### The strain along [100] under uniaxial stress at which Si2GeC5 (Cm) reaches a target minimum direct gap

At which strain along [100] under uniaxial stress does the minimum direct gap of Si2GeC5 (Cm) reach 1.774 eV, within 0.009 eV? This is answered by calculations with PBE in VASP. Calculations are available only at the following settings: -2, -1, 0, +1 and +2 %.

Run 1 is made at 0 %. It gives 1.731 eV. Since the result is too low and the direction of change is not yet known, a second setting, +1 %, is tested. It gives 1.680 eV.

A linear estimate from the last two points puts the target near −0.8 %, so the run is made at −1 %, the closest setting available, and gives 1.773 eV. The result lies close enough to the target of 1.774 eV, and the search stops after three runs.

The following table gathers the runs described so far, listed in the sequence in which they were performed.

\begin{tabular}{lr}
\hline
strain (\%) & minimum direct gap (eV) \\
\hline
0 & 1.731 \\
1 & 1.680 \\
-1 & 1.773 \\
\hline
\end{tabular}